Calculations with PBEsol in the unnamed plane-wave code are used to determine the pressure at which ZnGeP2 (chalcopyrite) has a width of the top valence band of 1.47 eV, within 0.01 eV. Calculations are available only at -1, 0, 0.9, 2.1, 4.5, 9, 15, 22.5 and 30 GPa, so the question can be answered only for these settings.

A first calculation is made at 0 GPa and gives 1.50 eV. This is above the target, and a single run does not show in which direction to move, so a second run is made at 2.1 GPa. It gives 1.56 eV. From a straight line through the latest two points, the target is expected at about -1.05 GPa. The next run therefore uses -1 GPa, the closest available setting, and yields 1.47 eV. Since the target of 1.47 eV is met within the tolerance, the search stops here.